Calculations with PBE in CP2K 2026.2 are run on one candidate at a time to find which of 8 crystals of space group Cmmm that contain silicon has a mean nearest-neighbour distance of 2.36 Å, within 0.03 Å. The candidates are listed below with their mean atomic mass, which is already known.

```
candidate,mean atomic mass (u)
NiSi,43
CoNi2RuSi8,42
Si3GeO8,24
TaWSi4,80
Zr3SiO8,36
Ti3SiO8,25
NbWSi2Ge2,80
Si3PbO8,35
```

Earlier results for crystals of space group Cmmm that contain silicon show that those with a higher mean atomic mass mostly have a larger mean nearest-neighbour distance, which guides the choice. Starting with NbWSi2Ge2, the calculated mean nearest-neighbour distance is 2.69 Å. Too high, so the search moves to a lower mean atomic mass and takes NiSi, with 43 u. The result is 2.46 Å. By a linear estimate, the target corresponds to a mean atomic mass of about 27 u. Of the remaining candidates, Ti3SiO8 is closest at 25 u. Its result is 1.87 Å. The straight line through the two latest results meets the target at a mean atomic mass near 40 u. The next candidate, CoNi2RuSi8 (42 u), returns 2.34 Å. Close enough to 2.36 Å, so this crystal is the one looked for.